Thickness of a film with (11-20) faces as a control parameter for the mean nearest-neighbour distance of AlAs (wurtzite)

Aim of this experiment: find the thickness of a film with (11-20) faces that brings the mean nearest-neighbour distance of AlAs (wurtzite) to 2.443 Å (tolerance 0.002 Å). Method: PBEsol, as implemented in GPAW. In this protocol, the allowed settings are fixed to 4, 8, 12 and 16 Å. Intermediate settings cannot be run.

We start at 12 Å and obtain 2.437 Å.

The value is below the target. A single run does not show the direction, so we try 16 Å next and obtain 2.443 Å. Since this value is within the tolerance, we stop here, after two runs.